The target is a density of states near the Fermi level of 0.72 states/eV per atom, within 0.02 states/eV per atom, among 12 films that contain titanium. The density of states near the Fermi level is obtained for one candidate at a time from LDA calculations in GPAW 26.7.0. The table below gives, for each candidate, the mean nearest-neighbour distance from earlier calculations.

| candidate | crystal structure | film | mean nearest-neighbour distance (Å) |
|---|---|---|---|
| TiO(10-10) | P-62m | 7.1 Å | 1.991 |
| TiRu(110) | CsCl type | 6.4 Å | 2.570 |
| ZrTiSi2(010) | P2_1/m | 3.7 Å | 2.501 |
| TiTaSi2Ge2(110) | F222 | 8.4 Å | 2.533 |
| TiTaSi2(100) | Cmmm | 10.5 Å | 2.542 |
| YTi2Ga4(101) | I4/mmm | 8.3 Å | 2.608 |
| ZrTiN2(110) | P4/mmm | 6.6 Å | 2.117 |
| HfTiGe2(010) | Amm2 | 5.6 Å | 2.639 |
| TiNbO4(100) | Cmmm | 9.9 Å | 1.896 |
| TiMo(100) | Cmmm | 10.9 Å | 2.562 |
| TiSiGe(010) | Fdd2 | 8.5 Å | 2.528 |
| TiNbGa2(110) | Pmmm | 9.1 Å | 2.693 |

Earlier results for films that contain titanium show that those with a larger mean nearest-neighbour distance mostly have a higher density of states near the Fermi level. This guides the choice of candidates. For YTi2Ga4(101), the first candidate, the calculated density of states near the Fermi level is 0.78 states/eV per atom. This is too high, so a crystal with a smaller mean nearest-neighbour distance is taken next: TiTaSi2Ge2(110), whose mean nearest-neighbour distance is 2.533 Å. It gives 0.62 states/eV per atom. A straight line through the last two results puts the target at a mean nearest-neighbour distance of about 2.580 Å. Of those left, TiRu(110) comes nearest (2.570 Å), and it gives 0.73 states/eV per atom. The search is complete, since this crystal meets the target, 0.72 states/eV per atom.